Finding the biaxial strain in the (111) plane that gives GaAl3As4 (P-43m) a chosen minimum direct gap

We want to find the biaxial strain in the (111) plane at which GaAl3As4 (P-43m) has a minimum direct gap of 1.727 eV, give or take 0.040 eV. The runs use HSE06 in VASP. Structural relaxation was done beforehand with PBE. Keep in mind that calculations can be run only at 0, +1.5, +3 and +4.5 %, so the answer has to be one of these settings.

A first run at 0 % yields 1.980 eV. Because the first run already sat at the end of the range and came out too high, every remaining setting lies on one side of it. We therefore continued with +3 % and obtained 1.489 eV.

A straight line through the last two runs reaches the target at about +1.5 %. The nearest available setting is +1.5 %, which gives 1.739 eV. That is close enough to the target of 1.727 eV, and the search stops after three runs.